The aim is to find which of 13 crystals of space group Fm-3m has a density of 9.054 g/cm³, within 0.400 g/cm³. The density is calculated for one candidate at a time with EAM in LAMMPS.

The candidates and their known mean atomic masses are listed in the table.

```
candidate  mean atomic mass (u)
CuW3                        154
TiMo3                        84
AuPd3                       129
TaNi3                        89
AuW3                        187
CuPt7                       179
Fe3Co                        57
Ni7Cu                        59
NiCu3                        62
Cu7Au                        80
CuAu7                       180
AgW3                        165
Mg7Zr                        33
```

For crystals of space group Fm-3m, earlier results show that a higher mean atomic mass mostly goes with a higher density, and the choice of candidates followed this trend.

CuW3 is calculated first, with a result of 16.655 g/cm³. Since the value is too high, the next candidate is Cu7Au, with a lower mean atomic mass of 80 u. Its result is 10.652 g/cm³. A straight line through the last two results puts the target at a mean atomic mass of about 60 u. Of the remaining candidates, Ni7Cu comes nearest (59 u), and it gives 8.944 g/cm³. The result matches the target of 9.054 g/cm³ within the tolerance, so this crystal is the one sought.